**Searching crystals of space group Pmmm for a wanted transverse speed of sound**

The goal is a transverse speed of sound of 4.240 km/s, within 0.090 km/s. The candidates are 11 crystals of space group Pmmm. We compute them one by one using MACE-MPA-0 in MACE 0.3.16.

Before any run, we have the mean atomic mass of each candidate. It is listed below.

<table>
<tr><th>candidate</th><th>mean atomic mass (u)</th></tr>
<tr><td>KNaTaNbO6</td><td>43</td></tr>
<tr><td>Ni3Pd</td><td>71</td></tr>
<tr><td>YSc3In2N6</td><td>45</td></tr>
<tr><td>MnRu3</td><td>90</td></tr>
<tr><td>CoPt3Si8</td><td>72</td></tr>
<tr><td>Ta3NbRu4</td><td>130</td></tr>
<tr><td>NiPd3Si8</td><td>50</td></tr>
<tr><td>FeNiPt2</td><td>126</td></tr>
<tr><td>Hf3NbN4</td><td>86</td></tr>
<tr><td>MnNi2Mo</td><td>67</td></tr>
<tr><td>ZrHfTiNbO8</td><td>45</td></tr>
</table>

Earlier results give us a hint for crystals of space group Pmmm. Those with a higher mean atomic mass mostly have a lower transverse speed of sound. We let this guide the choice. The first candidate is Ta3NbRu4. Its transverse speed of sound comes out at 2.238 km/s. The value is below the target. Next comes a crystal with a lower mean atomic mass: MnNi2Mo, at 67 u. Its result is 3.125 km/s. The result is too low, so the next mean atomic mass should be lower. KNaTaNbO6 has 43 u. It gives 4.284 km/s. That is close enough to the target. This crystal is the one, and it took three runs to find.